Task for Si7Ge8Sn (P-4m2): tune the pressure until the lattice parameter c hits 22.715 Å, within 0.030 Å. All runs use PBE in CP2K. The setup allows runs at 0, 2, 4 and 6 GPa and at no other settings.

First run at 4 GPa: 22.345 Å. The current value is too low. Because pressure usually shortens the lattice parameters, the search continues with 2 GPa and gets 22.526 Å. A straight line through the last two runs reaches the target at about −0.1 GPa. The nearest available setting is 0 GPa, and it gives 22.729 Å. That is within the tolerance. The search takes three runs in total.